Using PBEsol in GPAW 26.7.0, we look for the share of Ge replaced by Pb that brings the formation energy of FeGe (P6/mmm) to −0.0223 eV/atom, within 0.0300 eV/atom. Runs are available at 0, 33.3, 66.7 and 100 % and at no other setting, so the answer must be one of these.

A first calculation at 0 % gives −0.1963 eV/atom. Our first choice is the setting at one end of the range, and the result is too low. Only one side is left to search. We continue with 66.7 %, which gives 0.1755 eV/atom. The last two runs, joined by a straight line, put the target at about 31 %. We take 33.3 % as the nearest setting and find −0.0190 eV/atom. The result matches −0.0223 eV/atom within the tolerance, which ends the search.